**A search among crystals that contain barium for a chosen minimum direct gap**

Calculations in VASP with G0W0@PBE give the minimum direct gap of one candidate at a time. The search covers 12 crystals that contain barium. The target is 7.15 eV, within 0.20 eV. All structures come from an earlier relaxation with PBEsol.

Known beforehand is the mean atomic mass of each candidate:

| candidate | structure | mean atomic mass (u) |
|---|---|---|
| BaTiO3 | P4mm | 46.64 |
| Ba2ZrTiO6 | Amm2 | 50.97 |
| BaCdF4 | R-3m | 54.29 |
| BaSrF4 | R-3m | 50.16 |
| BaC2 | I4/mmm | 53.78 |
| BaPbS2 | R-3m | 102.16 |
| Ba2PbO4 | I4/mmm | 77.98 |
| Ba2AlSbO6 | Fm-3m | 51.94 |
| BaLiAs | P-6m2 | 73.06 |
| Ba2ZrHfO6 | Fm-3m | 64.04 |
| Ba2TiSnO6 | P4/mmm | 53.72 |
| K3BaSe2Br | P4/mmm | 70.35 |

A rule from earlier results applies to crystals that contain barium. Those with a higher mean atomic mass mostly have a smaller minimum direct gap. So the mean atomic mass guides the choice. We start with BaSrF4. The result is 9.88 eV. Above target, so the search turns to a higher mean atomic mass. K3BaSe2Br has 70.35 u and gives 2.12 eV. The linear estimate is a mean atomic mass of about 57.26 u. Nearest among the rest is BaCdF4, with 54.29 u. Its result is 7.08 eV. That is close enough to 7.15 eV. The search ends after three runs.